**Finding the biaxial strain in the (10-10) plane that gives Cr2O3 (R-3c) the wanted in-plane stress**

Using VASP with PBEsol, we search for the biaxial strain in the (10-10) plane at which the in-plane stress of Cr2O3 (R-3c) comes to 6.78 GPa within 0.70 GPa. The calculations are limited to a fixed set of settings, namely -2, -1, +1 and +2 %.

We start at -2 %, which gives -6.45 GPa. So far the value is too low. Since more stretching needs more tensile stress, the next run moves to the side that this points to, with -1 %, and gives -3.21 GPa. A straight line through the last two runs reaches the target at about +2.1 %. The nearest available setting is +2 %, which gives 6.67 GPa. Since this lies within the tolerance, no further runs are needed.